Crystals of space group P-6m2 with a desired mean nearest-neighbour distance

Using Quantum ESPRESSO with PBE, we screen 9 crystals of space group P-6m2 one by one for a mean nearest-neighbour distance of 2.7145 Å within 0.0100 Å.

For guidance, the mean atomic mass of each candidate is listed:

```
candidate    mean atomic mass (u)
HfGaAu                      148.4
PdRu4Si                      89.8
LaCuAg                      103.4
TiCo6W                       73.2
Hf4AlCdC2                   109.7
Zr2Pb2P3Cl3                  79.6
ScCo6AsP3                    51.5
CdAu2Ru2Ge                  130.2
Y2Be3As4                     56.1
```

Earlier results for crystals of space group P-6m2 show that a higher mean atomic mass mostly goes with a larger mean nearest-neighbour distance, which guides the choice.

For Y2Be3As4, the first candidate, the mean nearest-neighbour distance is 2.3455 Å. Too low. A higher mean atomic mass is needed, so CdAu2Ru2Ge (mean atomic mass 130.2 u) is calculated, giving 2.6615 Å. A linear estimate places the target near a mean atomic mass of 142.6 u. The closest remaining candidate, HfGaAu at 148.4 u, yields 2.7156 Å. The search stops here: this is the crystal sought.